## Finding the strain along [110] under uniaxial stress at which CuPt7 (Fm-3m) attains a chosen uniaxial stress

I sought the strain along [110] under uniaxial stress at which the uniaxial stress of CuPt7 (Fm-3m) reaches −2.211 GPa within 0.300 GPa, using PBEsol calculations in GPAW. Calculations can be carried out only at the following settings: -1, -0.5, +0.5 and +1 %.

The initial calculation at −0.5 % resulted in −1.328 GPa. Given that more stretching needs more tensile stress, and that the value so far was too high, the appropriate next setting was −1 %. At this setting I found −2.785 GPa. For the adjacent settings −1 % and −0.5 %, the results enclose −2.211 GPa but remain outside the tolerance. I found the closest agreement for −1 %, with −2.785 GPa. Linear interpolation between −1 % and −0.5 % suggests that the target corresponds to about −0.80 %.